## Tuning the density of states near the Fermi level of ScRu (CsCl type) by pressure

At which pressure does the density of states near the Fermi level of ScRu (CsCl type) reach 0.762 states/eV per atom, within 0.006 states/eV per atom? We answered this with calculations using TPSS in VASP. Calculations are available only at 0, 4, 8, 12 and 16 GPa, so the answer is limited to these settings.

We started at 0 GPa, which gives 0.857 states/eV per atom. With the first run at an extreme setting giving too high a value, there was only one way to go, and 8 GPa was run next, giving 0.788 states/eV per atom.

A straight line through the last two runs reaches the target at about 11.0 GPa. The nearest available setting is 12 GPa, which gives 0.759 states/eV per atom. With this the target of 0.762 states/eV per atom is met within the tolerance, and the search is complete.